The task was to find, among 10 crystals that contain selenium, one whose Fermi velocity was 5.83 ×10⁵ m/s within 0.20 ×10⁵ m/s. Candidates were calculated one at a time with PBE in CP2K. Each candidate's mean nearest-neighbour distance, taken from earlier calculations, is given in the table.

```
candidate         mean nearest-neighbour distance (Å)
BiSe (rock salt)                                3.093
ZnPbSeS (P4/mmm)                                2.846
WSe3 (ReO3 type)                                2.472
ScSe (rock salt)                                2.739
GaTlSeS (P4/mmm)                                2.822
AuSbSeS (Amm2)                                  2.681
NaInSe (P4/mmm)                                 2.833
Fe2SeS (P-6m2)                                  2.346
Nb2SeS (P-6m2)                                  2.560
AuSnTeSe (R3m)                                  2.896
```

We relied on a trend seen earlier for crystals that contain selenium, where those with a larger mean nearest-neighbour distance mostly also had a higher Fermi velocity. The search began with ZnPbSeS, at 7.03 ×10⁵ m/s. The result was above the target, so ScSe came next, at a smaller mean nearest-neighbour distance of 2.739 Å. It gave 6.35 ×10⁵ m/s. From a straight line through the two latest results, the target lay near a mean nearest-neighbour distance of 2.657 Å. We took AuSbSeS, at 2.681 Å, and obtained 7.65 ×10⁵ m/s. Against the rule, the result for AuSbSeS was further from the target. Factors other than the mean nearest-neighbour distance played a part, and the search went on. To bring the value down, we picked WSe3, with a smaller mean nearest-neighbour distance of 2.472 Å, and obtained 5.78 ×10⁵ m/s. This was the crystal being looked for, and the search ended there.